## Screening films that contain scandium by electron affinity

We search 13 films that contain scandium for an electron affinity of 3.07 eV within 0.08 eV, calculating each candidate separately with PBE in GPAW.

The table below shows the mean nearest-neighbour distance of each candidate, as found in earlier calculations.

```
candidate          crystal structure    film  mean nearest-neighbour distance (Å)
ScTaO4(001)                     P2/c   7.7 Å                               1.9377
Sc2CS(11-20)                    P3m1   5.7 Å                               2.1612
ScN(110)                   rock salt   9.6 Å                               2.1206
ScAlN2(100)                     C2/m  19.7 Å                               2.0927
Sc2GeTe3Se(010)                 Imm2   8.8 Å                               2.7224
LiScS2(11-20)                   R-3m   7.4 Å                               2.4566
YScAlN3(100)                    C2/m   9.6 Å                               2.0310
CaSc2CO2(100)                 I4/mmm   3.9 Å                               2.1004
ScInS3(10-10)               P6_3/mmc   7.2 Å                               2.4852
ScTaPd2Sn2(11-20)                R3m   4.5 Å                               2.6291
ScNbSi2(010)                  Pmn2_1  13.9 Å                               2.5172
YScInN3(110)                    I4mm   4.7 Å                               2.2235
ScAuGe(11-20)                 P6_3mc   8.7 Å                               2.6307
```

Among films that contain scandium, a larger mean nearest-neighbour distance mostly goes with a larger electron affinity, according to earlier results. The search uses this to pick candidates. We start with YScAlN3(100), whose electron affinity comes out as 2.38 eV. The result falls short of the target. We pick YScInN3(110), with a larger mean nearest-neighbour distance of 2.2235 Å, and obtain 3.05 eV. This is the crystal the search looks for, so the search stops.